**Density of states near the Fermi level of TiAu2 (I4/mmm) as a function of thickness of a film with (001) faces**

The task is to find the thickness of a film with (001) faces at which the density of states near the Fermi level of TiAu2 (I4/mmm) reaches 0.97 states/eV per atom, within 0.01 states/eV per atom. PBEsol calculations in VASP provide the answer. The available runs cover 4.2, 8.5, 12.7 and 16.9 Å and no settings in between.

We start at 4.2 Å and obtain 1.26 states/eV per atom. The search opens at the extreme end of the range, and the result there is too high. That leaves settings on one side only. We run 12.7 Å next and obtain 1.07 states/eV per atom. That moves toward the target but falls short, so we continue to 16.9 Å and get 0.97 states/eV per atom. This meets the target: 16.9 Å gives 0.97 states/eV per atom, after three runs.